Finding the biaxial strain in the (001) plane that gives K3Sb (Fm-3m) the wanted mean nearest-neighbour distance

To find out at which biaxial strain in the (001) plane the mean nearest-neighbour distance of K3Sb (Fm-3m) equals 3.6591 Å within 0.0008 Å, a series of rev-vdW-DF2 runs was made in CP2K 2026.2. The available runs cover -3, -2, -1 and 0 %, and nothing in between or beyond.

A first calculation at 0 % comes out at 3.6712 Å. The value so far is too high. Since stretching a crystal usually moves its atoms apart, the next setting to try is -1 %, which gives 3.6655 Å. From the last two runs, a linear estimate gives roughly -2.1 %. The next run is at -2 %, the nearest available, and gives 3.6609 Å. That moved toward the target but fell short, so we continue to -3 % and get 3.6570 Å. The search ends without a match. The target of 3.6591 Å falls between the results for -3 % and -2 %, two neighbouring settings, and neither comes close enough. The nearest is -2 % at 3.6609 Å, and a linear estimate puts the target at about -2.5 %.